Identification of a crystal with a prescribed formation energy among crystals of space group P-4m2 that contain oxygen

Calculations with r2SCAN in VASP 6.6.1 are performed on one candidate at a time to find which of 8 crystals of space group P-4m2 that contain oxygen has a formation energy of -3.189 eV/atom, within 0.070 eV/atom.

Values of the volume per atom are available from earlier calculations for all candidates and are collected in the table below.

| candidate | volume per atom (Å³) |
|---|---|
| SiSn3O8 | 25.28 |
| Ba3Sr3GaBiO2 | 29.58 |
| ScTaO4 | 10.57 |
| Ba3Ca3InBiO2 | 28.10 |
| HfNbO4 | 10.88 |
| Hf4Ti2SiGeO16 | 11.58 |
| YTaO4 | 11.43 |
| LaTaO4 | 12.54 |

Earlier results indicate that, within crystals of space group P-4m2 that contain oxygen, the formation energy mostly rises with the volume per atom: those with a larger volume per atom have a higher formation energy. The search was directed on this basis. The first crystal examined is ScTaO4, and its formation energy is -3.361 eV/atom. The value is too low, and Hf4Ti2SiGeO16, having a larger volume per atom of 11.58 Å³, is therefore examined. It gives -3.358 eV/atom. This result is too low, so a crystal with a larger volume per atom is taken next: LaTaO4, with a volume per atom of 12.54 Å³. It gives -3.205 eV/atom. This crystal meets the target within the tolerance and is thus the one being looked for.